This entry searches 9 crystals of space group I-4m2 for a mean nearest-neighbour distance of 2.51 Å, allowing a deviation of 0.02 Å. Each candidate is calculated separately with r2SCAN in GPAW. The following table gives the mean atomic mass of every candidate, which is available beforehand:

| candidate | mean atomic mass (u) |
|---|---|
| Ti3NiPt2Ge3 | 90 |
| Zn2CdO3 | 49 |
| Ge5C | 63 |
| GeSb2Te2Se2 | 104 |
| ZrHfSe4 | 98 |
| Ga3SbP2 | 65 |
| TaMoN | 97 |
| Al2GaAsP2 | 43 |
| MgCdCu4 | 65 |

The selection is guided by a trend found earlier for crystals of space group I-4m2: those with a higher mean atomic mass tend to have a larger mean nearest-neighbour distance.

The first calculation concerns Al2GaAsP2, and the result is 2.39 Å.

Being too low, this result points to a crystal with a higher mean atomic mass. The choice falls on Zn2CdO3 (49 u), which yields 2.01 Å.

The calculation for Zn2CdO3 does not follow the rule of thumb, as the result moves away from the target. Other factors besides the mean atomic mass are evidently involved, and further candidates are considered. As the result falls short of the target, the next candidate should have a higher mean atomic mass. Ti3NiPt2Ge3, with 90 u, gives 2.51 Å.

Its value lies within the tolerance, and this crystal is accordingly the one that was sought. The search required three runs.